### Finding the biaxial strain in the (001) plane that gives Zn2TeS (P-4m2) a target mean nearest-neighbour distance

To find the biaxial strain in the (001) plane at which Zn2TeS (P-4m2) has a mean nearest-neighbour distance of 2.5074 Å (within 0.0020 Å), I ran a series of PET-OMat-S calculations in UPET. No settings other than 0, +1.2, +2.4 and +3.6 % can be used for the runs.

At 0 %, the calculation gives 2.4742 Å. Because stretching a crystal usually moves its atoms apart, and the current value is too low, the appropriate next step is +1.2 %. The run there gives 2.4853 Å.

Linearly, the target would be reached at about +3.6 %. The nearest setting available is +3.6 %, and it yields 2.5060 Å. This agrees with 2.5074 Å within the tolerance, so no further runs are needed.